This section determines the strain along [010] under uniaxial stress required for Si5Ge3 (Amm2) to reach a mean nearest-neighbour distance of 2.3632 Å within 0.0007 Å. All runs were performed in LAMMPS 22 Jul 2025 at the Tersoff level. Calculations are available only at -2.4, -1.6, -0.8 and 0 %.

The first setting tested was 0 %, giving 2.3762 Å.

Because stretching a crystal usually moves its atoms apart, a result that is too high indicates on which side the next setting lies. −0.8 % was therefore run, giving 2.3719 Å.

Joining the last two results by a straight line puts the target at roughly −2.42 %. At −2.4 %, the nearest available setting, the result was 2.3631 Å.

This lies within the tolerance, and the search was completed.

A complete list of the runs, in the order in which they were performed, is given in the table below.

| strain (%) | mean nearest-neighbour distance (Å) |
|---|---|
| 0 | 2.3762 |
| −0.8 | 2.3719 |
| −2.4 | 2.3631 |